This part of the report searches for the strain along [1-100] under uniaxial stress that gives Ti3GeC2 (P6_3/mmc) a density of 5.571 g/cm³, within 0.004 g/cm³, based on calculations with PET-OMAD-S in UPET. Only the settings -3, -2, -1 and 0 % were available for the runs.

At 0 %, the first calculation gives 5.542 g/cm³. It is known that stretching a crystal usually lowers its density. As the current value was too low, this pointed towards -1 %, and that run returned 5.571 g/cm³. This meets the target of 5.571 g/cm³ within the tolerance, which brought the search to an end.